At which biaxial strain in its plane does the band gap of GeSnSe4 (single layer) reach 0.363 eV, within 0.005 eV? PBE calculations in VASP answer this. Runs are possible at 0, +0.8, +1.6 and +2.4 %, and at no other setting.

A first run at 0 % returns 0.266 eV. We start at the end of the available settings, and the value comes out too low. The remaining settings all lie on one side, so we take +1.6 % next and find 0.338 eV. A straight line through the last two runs reaches the target at about +2.16 %. The nearest available setting, +2.4 %, gives 0.363 eV. This matches the target 0.363 eV within the tolerance, so no further run is needed. The search uses three runs.